# Using the share of In replaced by Ag to reach a given volume per atom for In (I4/mmm)

For In (I4/mmm), which share of In replaced by Ag gives a volume per atom of 18.7 Å³, to within 0.5 Å³? Calculations with PBE, run in VASP, will tell us. Calculations are possible at 0, 25, 50, 75 and 100 %, but not at any setting in between.

At 100 %, the first calculation gives 17.8 Å³.

At the extreme setting the value is too low. With no setting further out to try, the search has to continue on the opposite side, and 75 % is the next candidate. Its result is 19.0 Å³. This result is close enough to the target, so no further runs are needed.